A chosen uniaxial stress for VCrSe2 (C2/m), reached by varying the strain along [010] under uniaxial stress

We look for the strain along [010] under uniaxial stress that brings the uniaxial stress of VCrSe2 (C2/m) to 1.509 GPa (tolerance 0.200 GPa), calculating with PBE in VASP. Calculations can be done at -2.4, -1.2, +1.2 and +2.4 % and at no other setting.

Run one is at −1.2 % and yields −1.046 GPa. We are too low at the moment. Since more stretching needs more tensile stress, +1.2 % is the sensible next step. It comes out at 1.059 GPa. That step went the right way but not far enough, so the next run is further on, at +2.4 %. It gives 2.129 GPa. No setting meets the target. +1.2 % and +2.4 % are neighbours, and 1.509 GPa lies between their results, but neither is within the tolerance. The closest is +1.2 %, at 1.059 GPa. A straight line between the two reaches 1.509 GPa at about +1.7 %.